Using PBE in VASP, we searched for the biaxial strain in the (111) plane at which GaSb (zinc blende) has a volume per atom of 28.0 Å³, within 0.1 Å³. Only -4.5, -3, -1.5 and 0 % are available as settings for the runs.

Starting at 0 %, we obtain 30.0 Å³. The current result is too high. Because stretching a crystal usually gives it more volume, the search moved to -1.5 %, which gave 29.3 Å³. A straight line through the last two runs reaches the target at about -4.3 %. The nearest available setting is -4.5 %, which gives 28.0 Å³. This meets the target within the tolerance. The search required three runs.